Here the goal is a substitution energy of 0.6 eV, to within 0.1 eV, among 10 indium-doped crystals. I did the calculations one by one with PET-OMat-S in UPET 0.3.1. Here is the distance to the site's neighbours for each candidate, taken from earlier calculations:

```
candidate   crystal structure                      defect  mean distance to neighbours (Å)
MoN                    P6_3mc  In-doped, cell of 32 atoms                           2.3058
NiSi3P4                 I-42m  In-doped, cell of 32 atoms                           2.5063
MgAu2Sn2Pb                R3m  In-doped, cell of 24 atoms                           3.2262
Ge2SiN4                    Cc  In-doped, cell of 28 atoms                           2.0759
Na3Sn                  I4/mmm  In-doped, cell of 32 atoms                           3.4738
Cd3TeSeS                 P3m1  In-doped, cell of 36 atoms                           2.6999
MgGeN2                   P3m1  In-doped, cell of 36 atoms                           2.0631
MgCN2                    R-3m  In-doped, cell of 64 atoms                           2.2711
MgZnO2                   P3m1  In-doped, cell of 36 atoms                           2.1277
PbSe                rock salt  In-doped, cell of 32 atoms                           3.0321
```

Earlier results for indium-doped crystals suggest that the substitution energy is mostly lower when the distance to the site's neighbours is larger. That guided my choice.

I began with In-doped MgAu2Sn2Pb. Its substitution energy comes out at -0.2 eV. That is too low. The next candidate has a smaller distance to the site's neighbours. It is In-doped PbSe, at 3.0321 Å, and it gives 0.4 eV. To bring the value up, In-doped Cd3TeSeS is chosen for its smaller distance to the site's neighbours (2.6999 Å). Result: 0.5 eV. This is the one, and the search ends here.